The aim is to find the pressure at which the minimum direct gap of CdSnO2 (P4mm) reaches 1.060 eV, within 0.006 eV. This is determined by calculations with PBE+D3(BJ) in VASP 6.6.1. Runs are restricted to the settings 0, 1.5, 3, 4.5 and 6 GPa.

At 0 GPa, the first run yields 1.108 eV. At the limit of the range the value obtained was higher than required. The search therefore moves inward to 1.5 GPa, for which the calculation gives 1.058 eV.

As this is within the tolerance of the target value, no further runs were made. The search required two runs. By interpolation between the calculated points, the setting for exactly 1.060 eV is about 1.44 GPa.